This search sought the biaxial strain in the (110) plane giving Mn2AlCo (F-43m) a strain normal to the plane of -0.985 %, within 0.100 %. All runs used r2SCAN with VASP 6.6.1. Runs were possible only at -1.5, -0.75, +0.75 and +1.5 %.

Run 1 was made at -0.75 % and gave 0.557 %.

The last value came out too high. As a crystal that is stretched in a plane usually gets thinner across it, the appropriate side was clear, and +1.5 % produced -1.048 %.

That met the target of -0.985 % within the tolerance, which closed the search.

By interpolation, the exact target of -0.985 % lay at about +1.412 %.